Aim: a crystal among 8 crystals of space group P2_1/c with a band gap of 0.83 eV, within 0.10 eV. Method: SCAN in VASP, one candidate at a time. For the structures, I used those obtained earlier by relaxation with r2SCAN. For every candidate I already have the mean atomic mass:

```
candidate  mean atomic mass (u)
TaAsO                        91
Sb2O5                        46
TiO2                         27
HfSe2                       112
HfO2                         70
ZrO2                         41
I2O5                         48
Na3YCl6                      37
```

I guide the choice by a trend seen in earlier results for crystals of space group P2_1/c: those with a higher mean atomic mass mostly have a smaller band gap.

For the first candidate, Na3YCl6, the result is 5.79 eV.

Since the result exceeds the target, I choose HfSe2, with a higher mean atomic mass of 112 u. It yields 0.83 eV.

This crystal is the one I was looking for, so the search ends here.